### Search over thickness of a film with (111) faces for a target band gap of Cu2O (Pn-3m)

This search looks for the thickness of a film with (111) faces that gives Cu2O (Pn-3m) a band gap of 0.50 eV ± 0.01 eV. The runs are made with PBE+D3 in VASP. Before these calculations, all crystal structures had been relaxed with PBEsol. The available settings are limited to 4.9, 7.3, 9.8 and 12.2 Å.

The search begins at 4.9 Å, which gives 0.76 eV. The first run used a setting at one end of the range. Its value was too high. Only settings on one side remain. The next run uses 7.3 Å. It gives 0.60 eV. The direction was right, but the step was too small. The next run is at 9.8 Å and gives 0.55 eV. The last step went the right way, but not far enough. The next run goes further, to 12.2 Å. It gives 0.50 eV. This meets the target of 0.50 eV. The search took four runs.